Screening of crystals of space group Amm2 for a set formation energy

This search looks among 12 crystals of space group Amm2 for a formation energy of -0.873 eV/atom, within 0.050 eV/atom, calculating one candidate at a time with PET-OMAD-S+D3(BJ) in UPET.

The table lists the mean atomic mass of each candidate, which is already known.

<table>
<tr><th>candidate</th><th>mean atomic mass (u)</th></tr>
<tr><td>Al4As3P</td><td>45</td></tr>
<tr><td>CsPbIBr2</td><td>125</td></tr>
<tr><td>Sc2Al3GaN6</td><td>27</td></tr>
<tr><td>Al2Ga2AsP3</td><td>45</td></tr>
<tr><td>Al2In4B2Sb3As5</td><td>80</td></tr>
<tr><td>Ga4As3P</td><td>67</td></tr>
<tr><td>YSc2Al3N6</td><td>29</td></tr>
<tr><td>Al8Sb6AsP</td><td>66</td></tr>
<tr><td>Al4AsP3</td><td>34</td></tr>
<tr><td>GaInAs2</td><td>84</td></tr>
<tr><td>InB7N8</td><td>19</td></tr>
<tr><td>In4As3P</td><td>89</td></tr>
</table>

Earlier results for crystals of space group Amm2 show that those with a higher mean atomic mass mostly have a higher formation energy, and this guides the choice. Starting with GaInAs2, the formation energy comes out as -0.182 eV/atom. Too high. Next comes Al4As3P, whose mean atomic mass is lower at 45 u, and it gives -0.392 eV/atom. Since the result is too high, InB7N8 is chosen for its lower mean atomic mass (19 u). It gives -0.841 eV/atom. This is within the tolerance of the target, so this crystal is the one sought.